At which biaxial strain in the (0001) plane does the mean nearest-neighbour distance of ScInN2 (P3m1) come to 2.091 Å, to within 0.001 Å? Calculations with PBEsol in VASP are used to answer this. Calculations are available only at the following settings: -3, -2, -1 and 0 %.

The first run, at 0 %, gives 2.111 Å. So far the result is too high. It is known that stretching a crystal usually moves its atoms apart. The search therefore moves to -1 %, which yields 2.105 Å.

From the last two runs, a linear estimate puts the target at about -3.3 %. Of the settings available, -3 % lies closest, and there the result is 2.092 Å. This lies within the tolerance around the target of 2.091 Å, and the search ends after three runs.